Question: which of 10 films that contain carbon has an ionisation energy of 5.140 eV, within 0.080 eV? We calculate the ionisation energy with PBE+D3(BJ) in VASP, one candidate at a time. Structure relaxation was done separately, with PBEsol. The table lists the band gap of every candidate, taken from earlier calculations.

| candidate | crystal structure | film | band gap (eV) |
|---|---|---|---|
| SnC(11-20) | wurtzite | 3.6 Å, H-capped | 3.72 |
| Si2GeC(100) | Pmn2_1 | 8.5 Å | 0.34 |
| LiC(010) | Immm | 7.2 Å | 2.60 |
| SiC(110) | zinc blende | 6.2 Å, H-capped | 2.44 |
| CO2(0001) | P3_121 | 7.7 Å | 5.39 |
| KC(100) | Immm | 7.0 Å | 2.78 |
| Al4C3(11-20) | R-3m | 8.3 Å | 0.98 |
| Si3SnC4(11-20) | P3m1 | 8.0 Å | 0.55 |
| GeSn2C(11-20) | R3m | 7.8 Å | 0.17 |
| SnGeSiC(11-20) | P3m1 | 7.4 Å | 0.29 |

The choice is guided by earlier results for films that contain carbon, in which a larger band gap mostly meant a higher ionisation energy. We start with SnGeSiC(11-20), which gives 4.533 eV. Too low. So next a crystal with a larger band gap: Al4C3(11-20), whose band gap is 0.98 eV. It gives 4.761 eV. Linear estimate from the last two results: a band gap of about 2.13 eV. The closest remaining candidate is SiC(110) (2.44 eV). Result: 5.173 eV. This crystal meets the condition, and the search ends here.